## Dependence of the volume per atom of Li2TaVO6 (R3) on strain along [0001] under uniaxial stress

The aim was to find the strain along [0001] under uniaxial stress at which the volume per atom of Li2TaVO6 (R3) reached 10.489 Å³, within 0.009 Å³. This was determined by calculations with PBE in VASP 6.6.1. Runs were possible only at the following settings: 0, +1, +2 and +3 %.

Starting at 0 %, the calculation gave a value of 10.307 Å³. The current value was too low, and because stretching a crystal usually gives it more volume, the search turned to the side this implied. At +2 % the result was 10.426 Å³. Drawing a straight line through the two most recent results gave an estimate of about +3.1 %. At +3 %, the nearest setting available, the value was 10.489 Å³. This value satisfied the tolerance set for the target, and the search finished after three runs in total.